Which pressure gives SiTeO4 (Cmmm) the wanted lattice parameter a

The lattice parameter a of SiTeO4 (Cmmm) was to be brought to 6.6873 Å, within 0.0060 Å, by choosing the pressure. Each run used PBE in GPAW 26.7.0. Runs were possible only at 0, 10, 15 and 20 GPa.

The first run, at 15 GPa, gave 6.5957 Å. It is known that pressure usually shortens the lattice parameters. Because the current value was too low, 10 GPa was chosen next. It gave 6.6216 Å.

The last two results, joined by a straight line, pointed to about -2.7 GPa. The nearest setting was 0 GPa, which gave 6.6910 Å. As this lay within the tolerance, the search stopped here, having used three runs.